Minimum optical phonon frequency of PbSb2O6 (P-31m) as a function of biaxial strain in the (10-10) plane

The aim is to find the biaxial strain in the (10-10) plane at which PbSb2O6 (P-31m) has a minimum optical phonon frequency of 64.5 cm⁻¹, within 1.0 cm⁻¹. The minimum optical phonon frequency is calculated with PBEsol in the unnamed plane-wave code. The available settings are limited to 0, +0.8, +1.6 and +2.4 %.

We start at 0 %, which gives 75.1 cm⁻¹. The value from the first run, at the end of the range, is too high. The search therefore continues on the one remaining side with +1.6 %, which yields 61.9 cm⁻¹. The runs at 0 % and +1.6 % lie on either side of the target. At +0.8 %, between them, the value is 68.8 cm⁻¹. Since 64.5 cm⁻¹ falls between the results for the neighbouring settings +0.8 % and +1.6 %, and neither result is within the tolerance, no setting is accepted. The closest is +1.6 %, with 61.9 cm⁻¹. A straight line through both results meets the target at about +1.30 %.